Among 10 crystals of space group P2, we look for one whose band gap comes to 0.6 eV, allowing 0.1 eV either way. We calculate the band gap with LDA in GPAW, one crystal at a time. Before these calculations, the crystal structures had been relaxed with PBEsol. The following table gives the mean atomic mass of each candidate. These values are known before the search begins.

| candidate | mean atomic mass (u) |
|---|---|
| AuBiTe2O8 | 66 |
| ZnCdW2O8 | 56 |
| ZrHfTi2O8 | 41 |
| Sc2TaNbO8 | 41 |
| TaNbAl2O8 | 38 |
| MgZnW2O8 | 49 |
| AuSbTe2O8 | 58 |
| HfSiO4 | 45 |
| AuPTe2O8 | 51 |
| HfTi2SnO8 | 43 |

Earlier results for crystals of space group P2 show that those with a higher mean atomic mass mostly have a smaller band gap. We can use this to guide our choice among the candidates.

1. Our first choice is TaNbAl2O8, and the calculation gives 3.3 eV.
2. Since the value exceeds the target, the next candidate should have a higher mean atomic mass. The calculation for AuSbTe2O8, whose mean atomic mass is 58 u, gives 0.6 eV.

That is within the tolerance, which means we have found the crystal we wanted.